Target: an ionisation energy of 5.195 eV for InAs (zinc blende), within 0.010 eV. Setting varied: thickness of a film with (110) faces. Each run is calculated with HSE06 in VASP 6.6.1. Before these calculations, all structures had been relaxed with PBE. The set of permitted settings is limited to 4.4, 8.7, 13.1 and 17.5 Å.

A first calculation at 8.7 Å gives 5.292 eV.

The value is above the target, and the direction is not yet known. A second run is made at 17.5 Å, giving 5.202 eV. This is within the tolerance of the target, and the search ends after two runs.